At which share of As replaced by Sb does the lattice parameter c of Be2SiSnAs4 (I-4) reach 11.4794 Å, within 0.0500 Å? Calculations with PET-MAD-S 1.6 in UPET answer the question. Calculations are available only at 0, 25, 50, 75 and 100 %.

The search begins at 100 %, which gives 11.9807 Å. The search began at the end of the range of settings, where the result came out too high. This leaves settings on one side only. With 75 % the calculation gives 11.7301 Å.

A straight line through the last two runs reaches the target at about 50 %. The nearest available setting is 50 %, which gives 11.4546 Å. The target is reached within the tolerance, and the search finishes here.